The task was to find which of 10 crystals of space group R-3m has a band gap of 1.17 eV, within 0.20 eV. The band gap was calculated for one candidate at a time with r2SCAN+D3(BJ) in GPAW. Before these calculations, all structures were relaxed with PBEsol. The mean atomic mass of each candidate was already known and is listed below.

\begin{tabular}{lr}
\hline
candidate & mean atomic mass (u) \\
\hline
AlCuO2 & 31 \\
Sb & 122 \\
Cs2HF & 71 \\
Na2Li2TeO & 34 \\
LiAlO2 & 16 \\
LiCu3O2 & 38 \\
CdSnAs2 & 95 \\
Bi & 209 \\
Na2Li2SO & 18 \\
GeC & 42 \\
\hline
\end{tabular}

Among crystals of space group R-3m, earlier data showed mean atomic mass and band gap mostly moving in opposite directions: a higher mean atomic mass usually meant a smaller band gap. Candidates were picked accordingly.

The search started with Na2Li2SO, which gave 2.45 eV. To bring the value down, a higher mean atomic mass was needed. GeC, at 42 u, was calculated and returned 0.62 eV. A straight-line estimate through the two latest results pointed to a mean atomic mass near 35 u. Among the candidates left, Na2Li2TeO (34 u) was closest. Its result was 1.13 eV. This crystal fulfilled the target, 1.17 eV, and the search ended after three runs.